To find which of 11 crystals of four elements has a mean nearest-neighbour distance of 1.549 Å within 0.020 Å, I calculated the mean nearest-neighbour distance for one candidate at a time with PET-MAD-S 1.6+D3(BJ) in UPET 0.3.1. The mean atomic mass is already known for every candidate, as listed below.

```
candidate    structure  mean atomic mass (u)
CuHClF             R3m                  29.8
GaIn2SbP2         P3m1                  80.5
ZnSiPbSe4          I-4                  88.1
K2NaAsCl6        Fm-3m                  38.9
SrCa2SnF8         P4mm                  36.5
YAlInN3           P3m1                  45.5
Pt2SnSe4S2          C2                  98.8
Cs2SnPbCl6      P4/mmm                  80.4
YSc2Al2N5          R3m                  30.3
Al2GaIn2Sb5       Imm2                  96.2
ZrHfBr7Cl           P1                  86.4
```

For crystals of four elements, previous results suggest that the mean atomic mass and the mean nearest-neighbour distance tend to rise together. So a candidate with a higher mean atomic mass is likely to have a larger mean nearest-neighbour distance as well.

The calculation for K2NaAsCl6, the first candidate, gives 2.719 Å. The result is above the target, so I moved to a crystal with a lower mean atomic mass, namely CuHClF (29.8 u). That gives 1.547 Å. So this crystal is the one, found after two runs.